The search seeks, among 10 crystals of space group I-4, one with a minimum optical phonon frequency of 151.23 cm⁻¹ to within 5.00 cm⁻¹, calculating each candidate in turn with r2SCAN in the unnamed plane-wave code. The candidates, with their known mean atomic mass:

| candidate | mean atomic mass (u) |
|---|---|
| Ca2SiGeN4 | 29.6 |
| AlCu2BSe4 | 60.1 |
| GaCuHg2Te4 | 130.6 |
| LiAgB2S4 | 33.1 |
| AlGaAg2Se4 | 78.5 |
| ZnCuAgSnS4 | 60.5 |
| LaYV2O8 | 38.1 |
| MgGaInTe4 | 102.7 |
| BeAg2GeS4 | 53.2 |
| Zr2TiGeO8 | 35.9 |

Earlier results for crystals of space group I-4 show that those with a higher mean atomic mass mostly have a lower minimum optical phonon frequency, which guides the choice of candidates.

LaYV2O8 is taken first and gives 117.56 cm⁻¹. Too low, so the search turns to a lower mean atomic mass, choosing LiAgB2S4 (33.1 u), which gives 86.37 cm⁻¹. Contrary to the rule of thumb, LiAgB2S4 departs further from the target, showing that mean atomic mass does not decide alone. Since the value is too low, Ca2SiGeN4 follows, with its lower mean atomic mass of 29.6 u. The result is 147.45 cm⁻¹. This crystal meets the criterion, and the search concludes after three runs.